Which of 10 crystals of three elements has a minimum direct gap of 1.780 eV, within 0.100 eV? I worked through them one at a time with HSE06 calculations in VASP. Before these calculations, the geometries had already been relaxed with PBEsol. Here are the candidates with their known mean atomic mass:

| candidate | structure | mean atomic mass (u) |
|---|---|---|
| Sc2GaN3 | P-3m1 | 33.61 |
| AlPO4 | P2_1 | 20.33 |
| KCuTe | P4/nmm | 76.75 |
| AlIn5P6 | P-4m2 | 65.58 |
| KAlO2 | Fd-3m | 24.52 |
| Mg3ZnO4 | P4/mmm | 25.29 |
| Zn5Se2S3 | I-4m2 | 58.10 |
| Mg3ZnSe4 | P3m1 | 56.77 |
| SrCeO3 | P3m1 | 55.15 |
| Li7VO6 | R3 | 13.97 |

Earlier results for crystals of three elements suggest that the minimum direct gap is mostly smaller when the mean atomic mass is higher. That guided my choice.

1. I started with Mg3ZnSe4, which gives 3.061 eV.
2. Since the value is too high, the next choice is KCuTe, whose mean atomic mass is higher at 76.75 u. The result is 1.815 eV.

This is the one, and the search ends here.